Screening crystals of space group I4mm that contain carbon for a chosen density of states near the Fermi level

This part of the report searches 11 crystals of space group I4mm that contain carbon for one with a density of states near the Fermi level of 0.273 states/eV per atom, within 0.008 states/eV per atom, and the density of states near the Fermi level of each candidate is calculated in turn with PBE in CP2K. For the structures, I used geometries that had been relaxed earlier with PBEsol. Since the mean atomic mass is already available for every candidate, it is given in the following table.

```
candidate   mean atomic mass (u)
Hf2TiNb2C5                  65.1
Zr2NbCN2                    52.6
TiTaNbC3                    59.6
TiTaVC3                     52.6
Ti2VCN2                     31.1
HfTaNbC3                    81.4
Nb2VCN2                     46.1
Hf2NbCN2                    81.7
CaCO                        22.7
Ta2NbSiC2                   84.5
Ti2NbCN2                    38.1
```

Previous results for crystals of space group I4mm that contain carbon reveal a tendency for a higher mean atomic mass to accompany a lower density of states near the Fermi level, and the candidates were chosen with this in mind. The search begins with CaCO, for which the calculation gives 0.465 states/eV per atom. As this is too high, a crystal with a higher mean atomic mass was needed, so Zr2NbCN2 (mean atomic mass of 52.6 u) came next and gave 0.301 states/eV per atom. From a linear estimate based on the last two results, the target lies at a mean atomic mass of about 57.7 u. I therefore chose TiTaNbC3, the nearest remaining candidate with 59.6 u, which gives 0.323 states/eV per atom. Contrary to the rule of thumb, the result for TiTaNbC3 went away from the target, showing that the mean atomic mass is not all that counts, and so the search carries on. Because the last result is too high, Hf2TiNb2C5 was taken next, as its mean atomic mass of 65.1 u is higher, and the calculation gives 0.274 states/eV per atom. That is within the tolerance, which identifies this crystal as the one being searched for.